Determination of the pressure that sets the density of H4C8N (P-1)

Question: at which pressure does the density of H4C8N (P-1) reach 1.48 g/cm³, within 0.02 g/cm³? Calculations with rVV10 in the unnamed code are used to answer it. The available settings are restricted to 0, 1, 2, 3 and 4 GPa.

A first calculation at 0 GPa gives 1.44 g/cm³. The current value is too low. Since pressure raises the density, the next run moves to 2 GPa, which gives 1.59 g/cm³. The last two runs define a straight line that meets the target at about 0.5 GPa. At 1 GPa, the nearest setting available, the result is 1.53 g/cm³. Neither 0 GPa nor 1 GPa reaches the tolerance, although the target of 1.48 g/cm³ lies between their results and the two settings are neighbours. The search therefore ends without a match. Closest: 0 GPa, with 1.44 g/cm³. By linear interpolation, the target would be reached at about 0.4 GPa.